# Finding the pressure that gives Zn2Al2O5 (P6_3/mmc) its desired minimum direct gap

The aim here is to find the pressure at which Zn2Al2O5 (P6_3/mmc) attains a minimum direct gap of 3.975 eV, to within 0.010 eV. The answer comes from calculations with HSE06, run in VASP. The atomic positions and cell shapes come from a prior relaxation at the PBEsol level. Calculations are available only at the following settings: 0, 4, 8 and 12 GPa.

An initial run is made at 0 GPa, and it gives 3.884 eV. The search began at the very edge of the available settings, and that first result fell short. The next step was therefore 8 GPa, and it produced 4.052 eV. The two latest results, joined by a straight line, suggest about 4.3 GPa. At 4 GPa, the closest available value, the calculation gives 3.971 eV. That is close enough to the target of 3.975 eV, so the search stops after three runs.